This section searches for the biaxial strain in the (001) plane that gives TiNiSi (Pnma) a volume per atom of 12.96 Å³, with a tolerance of 0.03 Å³. All runs use PET-OMAD-S, as implemented in UPET 0.3.1. The available settings are limited to -2, -1, 0, +1 and +2 %.

We start at 0 %, which gives 12.81 Å³. The value so far is too low. Since stretching a crystal usually gives it more volume, the next setting is +1 %, which gives 12.97 Å³. The result lies within the tolerance, so the search stops here.